# Searching crystals that contain silicon for a target mean nearest-neighbour distance

The aim is to identify one of 11 crystals that contain silicon with a mean nearest-neighbour distance of 2.3719 Å, accurate to 0.0300 Å, and MACE-MPA-0 calculations in MACE are carried out candidate by candidate. The mean atomic mass of every candidate is already known and is listed in the following table.

<table>
<tr><th>candidate</th><th>mean atomic mass (u)</th></tr>
<tr><td>Co2Ni2Si3Ge (Pm)</td><td>49.0</td></tr>
<tr><td>SiGeO4 (Fmmm)</td><td>27.5</td></tr>
<tr><td>Cr3Si (Pm-3n)</td><td>46.0</td></tr>
<tr><td>SiGe7Sn2 (Cm)</td><td>77.4</td></tr>
<tr><td>SiGe3C2S2O2 (P1)</td><td>36.6</td></tr>
<tr><td>V2SiS2N2 (P-6m2)</td><td>31.7</td></tr>
<tr><td>Ca2SiCO6 (R32)</td><td>21.6</td></tr>
<tr><td>NbSiC2 (P6_3mc)</td><td>36.3</td></tr>
<tr><td>ZrTiSi2 (Pmm2)</td><td>48.8</td></tr>
<tr><td>Pt6SiGeSn (P-6)</td><td>154.4</td></tr>
<tr><td>Nb3MoSi4 (Pm)</td><td>60.9</td></tr>
</table>

For crystals that contain silicon, earlier results show that the mean atomic mass and the mean nearest-neighbour distance mostly rise together, with a higher mean atomic mass usually coinciding with a larger mean nearest-neighbour distance, and the search made use of this. The search starts with ZrTiSi2, for which the calculation gives 2.6508 Å. Too high a result leads next to Ca2SiCO6, whose mean atomic mass of 21.6 u is lower, and the calculation gives 1.6223 Å. Joining the last two results by a straight line suggests a mean atomic mass near 41.4 u. The nearest remaining candidate is Cr3Si, with 46.0 u, for which the result is 2.3165 Å. In this case the search was unsuccessful. Its guiding rule and the data gathered indicate that the wanted crystal would have a mean atomic mass between 46.0 u and 48.8 u. Because no untested candidate lies within that interval, the search stopped at this point, with Cr3Si's value of 2.3165 Å as the nearest result.